# Locating the share of Te replaced by Se at which HgTe (zinc blende) reaches a target lattice parameter a

For HgTe (zinc blende), we search for the share of Te replaced by Se that brings the lattice parameter a to 6.234 Å within 0.020 Å. Each run is a PET-OMAD-S calculation in UPET. We can run the calculation at 0, 25, 50, 75 and 100 %, and at no other setting.

At 0 %, the first calculation gives 6.521 Å. Because the first run already sat at the end of the range and came out too high, every remaining setting lies on one side of it. We therefore continued with 25 % and obtained 6.426 Å.

A straight line through the last two runs reaches the target at about 76 %. The nearest available setting is 75 %, which gives 6.233 Å. With this result inside the tolerance, the search is complete. It took three runs in total.

The following table gathers the runs described so far, in the sequence in which they were made.

| share replaced (%) | a (Å) |
|---|---|
| 0 | 6.521 |
| 25 | 6.426 |
| 75 | 6.233 |